A target effective electron mass among crystals that contain tin

The goal is to find, among 11 crystals that contain tin, a crystal with an effective electron mass of 0.780 mₑ. A deviation of 0.020 mₑ is accepted. The effective electron mass of each candidate is computed separately with PBE in ABINIT 10.8.3.

Earlier calculations give the band gap for every candidate. The following table lists them.

\begin{tabular}{lrr}
\hline
candidate & structure & band gap (eV) \\
\hline
SnSiO4 & C222\_1 & 2.94 \\
Zr2TiSnO8 & I-4m2 & 3.36 \\
Ge2SnO6 & C222 & 2.43 \\
SiGeSn2O8 & Pm & 1.16 \\
Zr2PtSnS8 & C2/m & 0.54 \\
CsKSn2I6 & P4/mmm & 0.48 \\
TiSnPb2O6 & Pmm2 & 1.92 \\
Tl2SnCl6 & Fm-3m & 2.38 \\
Si2GeSnO8 & Immm & 2.24 \\
Rb2SnBr6 & Fm-3m & 1.25 \\
HfGe2SnO8 & C222 & 1.87 \\
\hline
\end{tabular}

Earlier results for crystals that contain tin show that those with a larger band gap mostly have a larger effective electron mass. This trend guides the choice of candidates.

The first candidate is Rb2SnBr6. Its effective electron mass comes out as 0.387 mₑ.

The result falls short of the target. So we choose SnSiO4, whose band gap is larger at 2.94 eV. Its result is 0.591 mₑ.

The value is below the target. The next candidate needs a larger band gap. Zr2TiSnO8 has 3.36 eV and gives 0.783 mₑ.

This crystal meets the requirement. The search ends after three runs.